Locating the biaxial strain in the (0001) plane at which Na3Sc3Ga2N6 (P-6) reaches a target volume per atom

We search for the biaxial strain in the (0001) plane at which the volume per atom of Na3Sc3Ga2N6 (P-6) reaches 13.345 Å³ within 0.020 Å³, using r2SCAN calculations in VASP. The available settings are limited to -0.8, 0, +0.8 and +1.6 %.

The first run, at -0.8 %, gives 13.172 Å³. The current value is too low. Since stretching a crystal usually gives it more volume, the next run uses +0.8 % and gives 13.502 Å³. The last two runs define a straight line that meets the target at about +0.04 %. We therefore calculate at 0 %, the nearest option, which gives 13.338 Å³. This value is within the tolerance, which ends the search.

All runs from the procedure above appear in the following table in the order we carried them out.

```
strain (%)  volume per atom (Å³)
-0.8                      13.172
0.8                       13.502
0                         13.338
```